Finding the biaxial strain in the (0001) plane at which ScAgO2 (P6_3/mmc) reaches a target minimum direct gap

Question: at which biaxial strain in the (0001) plane does the minimum direct gap of ScAgO2 (P6_3/mmc) reach 2.724 eV, within 0.005 eV? Calculations with PBEsol in Quantum ESPRESSO answer it. Runs are possible only at -1, -0.5, 0, +0.5 and +1 %.

Starting at 0 %, the calculation returns 2.705 eV. The result falls short of the target. With one run the direction is unknown, so the next run uses -1 %, which gives 2.655 eV. The last two runs, joined by a straight line, point to about +0.38 %. The next run, at +0.5 %, the nearest available setting, gives 2.727 eV. This lies within the tolerance, so the search ends after three runs.